The task: find the pressure that gives W (bcc) a Fermi velocity of 8.356 ×10⁵ m/s, within 0.009 ×10⁵ m/s. We use PBEsol in GPAW 26.7.0. The available runs use 0, 2.5, 5 and 7.5 GPa, and nothing lies in between.

The first run, at 0 GPa, gives 8.232 ×10⁵ m/s. The search starts at the end of the available range, but the value there is too low. As a result, every remaining candidate lies on one side, and 2.5 GPa comes next. It yields 8.295 ×10⁵ m/s. From a straight line through the last two points, the target lies at about 4.9 GPa. The nearest setting, 5 GPa, gives 8.356 ×10⁵ m/s. With this value inside the tolerance, no further run is needed.